## A target volume per atom for CdS (zinc blende): search over the share of S replaced by Se

For CdS (zinc blende), a volume per atom of 29.8 Å³ is wanted, within 0.2 Å³. The share of S replaced by Se that gives it is found from PET-OMat-S calculations in UPET 0.3.1. Only the settings 0, 25, 50, 75 and 100 % are available for runs.

The first run is made at 25 %. It gives 27.1 Å³. The value is too low. Which way to go cannot be told from one run. A second run at 50 % gives 28.0 Å³. The direction was right, but the step was too short. The next run is made at 100 %. The result is 29.9 Å³. The result is close enough to 29.8 Å³, and the search is complete. For exactly 29.8 Å³, about 97.4 % would be needed. This is found by interpolation between the runs.